# Search for a target formation energy among crystals of 5 elements

Among 11 crystals of 5 elements, I want the one whose formation energy comes to -1.732 eV/atom within 0.100 eV/atom. The formation energy is calculated with PBEsol in VASP, candidate by candidate. Table of mean nearest-neighbour distance for the candidates, taken from earlier calculations:

```
candidate            mean nearest-neighbour distance (Å)
BaNaCa5LiN2 (Amm2)                                  2.66
La2Y2ScAl3O12 (P-4)                                 1.99
BaZrHfSnO6 (Fmm2)                                   2.15
BaCdWMoO8 (I-4)                                     1.91
ZrHfTi3MoN6 (Cm)                                    2.11
AlCdAgHgTe4 (I-4)                                   2.70
AlGa3In2Sb3As3 (Cm)                                 2.54
LiMgMn3ZnO8 (R3m)                                   1.92
HfTiMo2CN3 (P3m1)                                   2.17
ZnAlCdAgS4 (I-4)                                    2.33
NaLi2Sc3N3Cl3 (Cm)                                  2.28
```

For crystals of 5 elements, earlier results suggest that the formation energy is mostly higher where the mean nearest-neighbour distance is larger. I pick candidates on that basis.

I start with LiMgMn3ZnO8: -1.987 eV/atom.

Below target, so I go to La2Y2ScAl3O12, with a larger mean nearest-neighbour distance of 1.99 Å, and get -3.450 eV/atom.

For La2Y2ScAl3O12 the value went the wrong way despite its mean nearest-neighbour distance, so the rule of thumb does not hold every time. The search continues. Since the value is too low, I pick ZnAlCdAgS4, whose mean nearest-neighbour distance is larger at 2.33 Å. Result: -0.737 eV/atom.

Taking the last two results as a straight line, the target lies at a mean nearest-neighbour distance near 2.21 Å, so I calculate HfTiMo2CN3 (2.17 Å) next: -0.844 eV/atom.

Since the value is too high, I pick ZrHfTi3MoN6, whose mean nearest-neighbour distance is smaller at 2.11 Å. Result: -1.682 eV/atom.

It matches -1.732 eV/atom within the tolerance, so this is the crystal I wanted.